# Locating a prescribed Drude plasma energy within elemental crystals

This section searches 16 elemental crystals for a Drude plasma energy of 9.2 eV, with a tolerance of 0.2 eV. The calculations use PBEsol in GPAW and proceed candidate by candidate. The table below lists the Fermi velocity of each candidate, as known from earlier calculations.

| candidate | structure | mean Fermi velocity (×10⁵ m/s) |
|---|---|---|
| Co | fcc | 3.760 |
| Sn | I4_1/amd | 12.907 |
| Na | C2/m | 9.973 |
| Cd | P6_3/mmc | 11.393 |
| K | fcc | 8.123 |
| Os | hcp | 8.018 |
| Au | fcc | 13.396 |
| Al | I4/mmm | 14.567 |
| Ag | fcc | 14.113 |
| Na | fcc | 10.606 |
| Cr | bcc | 5.359 |
| Li | bcc | 8.362 |
| Y | P6_3/mmc | 2.568 |
| K | hcp | 7.914 |
| Pb | fcc | 14.337 |
| Co | bcc | 3.204 |

Earlier results for elemental crystals show that those with a higher Fermi velocity mostly have a higher Drude plasma energy. This trend guides the choice of the next candidate.

The search starts with K (hcp). The result is 4.3 eV.

The value lies below the target. A higher Fermi velocity is called for, and Pb, at 14.337 ×10⁵ m/s, gives 9.5 eV.

By a linear estimate from the last two results, the target corresponds to a Fermi velocity near 13.966 ×10⁵ m/s. The closest remaining candidate is Ag (14.113 ×10⁵ m/s), which yields 9.2 eV.

This meets the target of 9.2 eV within the tolerance. The crystal sought has been found after three runs.